A target distance to the site's neighbours of 1.8325 Å for ThTiB4 (Cmmm), within 0.0040 Å, is approached by varying the share of B replaced by C, with each run computed using r2SCAN in the unnamed plane-wave code. Only the settings 0, 3.12, 6.25 and 12.5 % were accessible to the calculations.

An initial run at 3.12 % yields 1.8794 Å. As this value lies above the target and the direction of change is not yet known, a second run is performed at 12.5 %, giving 1.8334 Å. With this value, the target of 1.8325 Å is reached within the tolerance after two runs, and the search was stopped.